**A target formation energy in crystals of space group Pm**

Take 11 crystals of space group Pm. We're looking for a formation energy of −2.3989 eV/atom, to within 0.0600 eV/atom. We compute one candidate at a time, with SevenNet-0 in SevenNet. Each candidate has a known mean nearest-neighbour distance from earlier calculations. They are listed below.

```
candidate,mean nearest-neighbour distance (Å)
Mn3Co4WP4,2.249
Li4Mg2SiGeO8,1.815
NiRuSiGe,2.402
Ga6Sb2AsP3,2.433
AlGa3SbAs3,2.507
Ni8SiGe7,2.361
NiPtIr2Ge4,2.468
Zr3TiSi4,2.578
LaIn4Bi3O12,2.218
Mg3Zn4CdO8,2.005
Ba2Ca2Li3MgZn4,3.014
```

We look at earlier results for crystals of space group Pm. Those with a larger mean nearest-neighbour distance mostly show a higher formation energy. So we choose with that in mind.

Let's begin with LaIn4Bi3O12. We get −1.6913 eV/atom. Above target. Next is Mg3Zn4CdO8, whose mean nearest-neighbour distance is smaller, at 2.005 Å. We get −1.8567 eV/atom. Too high. So next we want a smaller mean nearest-neighbour distance. That's Li4Mg2SiGeO8, at 1.815 Å. It gives −2.4211 eV/atom. Target met. Li4Mg2SiGeO8 gives −2.4211 eV/atom, after three runs in total.